## Finding the pressure that gives ZrO2 (P4_2/nmc) the wanted minimum optical phonon frequency

Using UPET 0.3.1 with PET-OMat-S+D3(BJ), I searched for the pressure at which the minimum optical phonon frequency of ZrO2 (P4_2/nmc) comes to 137.16 cm⁻¹, within 2.00 cm⁻¹. For this check, the available settings are 0, 2.5, 5 and 7.5 GPa, so the answer has to come from one of those.

The first calculation, at 7.5 GPa, gives 148.45 cm⁻¹. The value from the first run is too high, and that run used the end setting of the range. So the only settings worth trying are on the opposite side. With 2.5 GPa the result is 123.77 cm⁻¹. The last two runs, joined by a straight line, hit the target at roughly 5.2 GPa. 5 GPa is the nearest setting I can use, and it gives 137.28 cm⁻¹. That meets the target of 137.16 cm⁻¹ within the tolerance. The search is finished.